Calculations with LDA in VASP 6.6.1 are used to establish the pressure that gives WPb3O6 (Fm-3m) a lattice parameter a of 8.457 Å, to within 0.006 Å. The available settings are restricted to 0, 1.5, 3 and 6 GPa.

The search is begun at 0 GPa, where 8.488 Å is found.

The current value being too high, the next setting is taken on the side indicated by the fact that pressure usually shortens the lattice parameters. At 3 GPa, 8.424 Å is found.

From a straight line through the two latest points, the target is expected at about 1.5 GPa. A run at 1.5 GPa, the nearest possible setting, gives 8.456 Å.

The target of 8.457 Å is thus reached within the tolerance, and the search ends here.